At which shear strain between [11-20] and [0001] does the band gap of GaN (wurtzite) come to 1.877 eV, within 0.006 eV? This is determined here with PBEsol calculations carried out in VASP. Only the settings 0, +1.5, +3 and +4.5 % are available for the runs.

The first calculation, at 0 %, gives 1.901 eV. With the first run at an extreme setting and its value too high, all remaining choices lay on one side. Of these, +1.5 % was taken next. Its result was 1.873 eV. This result lies close enough to the target, so no further runs are needed.